Which of 9 crystals of three elements has a density of 4.404 g/cm³, to within 0.300 g/cm³? Each candidate is calculated in turn with PET-OMAD-S in UPET.

Each candidate's mean atomic mass is available beforehand and is given in the table.

```
candidate,mean atomic mass (u)
HfTa6C7 (Immm),96
Al2AsP (P2_1/m),40
ZrTiGe2 (P-6m2),71
B4PN3 (Cm),15
LaPd2Ge2 (I4/mmm),99
Hf3Ge3N8 (R3),62
Ti2NbAl5 (Pmm2),40
YRh3B (Pm-3m),82
B2PN (Pmn2_1),17
```

Among crystals of three elements, a higher mean atomic mass has mostly gone with a higher density in earlier results. The search uses this to pick the next candidate.

First, HfTa6C7 is calculated: 14.416 g/cm³. Too high, so B4PN3 is chosen next for its lower mean atomic mass of 15 u. Its result is 3.320 g/cm³. The last two results, joined by a straight line, reach the target at a mean atomic mass of approximately 23 u. The next candidate is therefore B2PN (17 u), giving 3.244 g/cm³. B2PN goes against the expected trend, moving the result away from the target. Other factors besides the mean atomic mass must matter. As the result is too low, the search moves to a higher mean atomic mass, choosing Ti2NbAl5 (40 u). This gives 4.263 g/cm³. With this result the crystal sought has been found, and the search ends.